At which share of S replaced by Se does the entropy at 298 K of K2S (antifluorite) reach 40.8 J/(K·mol of atoms), within 0.2 J/(K·mol of atoms)? Calculations with PBEsol in VASP answer this question. Runs are restricted to 0, 25, 50, 75 and 100 %, and no intermediate settings can be computed.

At 100 %, the first run gives 44.3 J/(K·mol of atoms). A value that is too high, from a first run at an extreme setting, leaves settings on one side only. Next in line was 75 %, which gave 43.1 J/(K·mol of atoms). From a linear estimate through the last two runs, the target lies at about 27 %. The closest setting, 25 %, gives 40.7 J/(K·mol of atoms). That is close enough to 40.8 J/(K·mol of atoms), so the search stops after three runs.